Selecting one of the crystals of space group P3m1 that contain nitrogen by its mean nearest-neighbour distance

Goal: among 12 crystals of space group P3m1 that contain nitrogen, find one with a mean nearest-neighbour distance of 2.2002 Å within 0.0100 Å. The mean nearest-neighbour distance is computed with PBE in GPAW for one candidate after another. The mean atomic mass is already known for every candidate and is listed below.

| candidate | mean atomic mass (u) |
|---|---|
| Zr2HfTaN4 | 74.7 |
| HfTiNbN3 | 60.2 |
| Nb4Mo2C3N3 | 53.5 |
| TaMoCN | 75.7 |
| Al3PN2 | 23.3 |
| HfTi2TaN4 | 63.9 |
| Sc3Al2BN6 | 23.6 |
| Al3SbN2 | 38.5 |
| HfTi2CN2 | 52.4 |
| ScAl2N3 | 23.5 |
| TiTa2CrN4 | 64.7 |
| Al3AsN2 | 30.6 |

I picked the candidate using earlier results for crystals of space group P3m1 that contain nitrogen, where the mean nearest-neighbour distance is mostly larger when the mean atomic mass is higher.

1. The first candidate is Sc3Al2BN6, with a mean nearest-neighbour distance of 1.8800 Å.
2. Below the target, so next comes TaMoCN, whose mean atomic mass is higher at 75.7 u. It gives 2.1993 Å.

The result meets the target value 2.2002 Å, so this is the crystal I was looking for.